## Selecting from crystals that contain tantalum for a required refractive index

The question here is which of 10 crystals that contain tantalum has a refractive index of 2.781, within 0.020. We calculate the refractive index for one candidate at a time, using PBEsol in VASP 6.6.1. From earlier calculations, the minimum direct gap of each candidate is already known. The values are listed below.

| candidate | structure | minimum direct gap (eV) |
|---|---|---|
| LiTaO2 | P6_3/mmc | 1.9 |
| RbTaO3 | cubic perovskite | 2.5 |
| Li2MgTa2O7 | I4/mmm | 2.6 |
| Li2TaPO6 | R3 | 4.0 |
| Na2TaNbO6 | P4/mmm | 2.0 |
| TaVCdO6 | Cm | 2.1 |
| Ba2TaBiO6 | R-3 | 2.5 |
| Ta2NbSbO10 | Pm | 2.2 |
| Rb2KTaO8 | I-42m | 3.3 |
| ScTaSi2O8 | I-4m2 | 3.9 |

In crystals that contain tantalum, as earlier results show, the refractive index mostly decreases as the minimum direct gap becomes larger. This served as our guide in the search.

Our first candidate, Ta2NbSbO10, gives a refractive index of 2.034. Too low, so we move to a smaller minimum direct gap. The candidate Na2TaNbO6 has 2.0 eV and gives 2.387. The result is below the target. We therefore pick LiTaO2, whose minimum direct gap is smaller at 1.9 eV, and obtain 2.778. This is within the tolerance of the target value, so this crystal is the one we wanted and no further candidates need to be checked.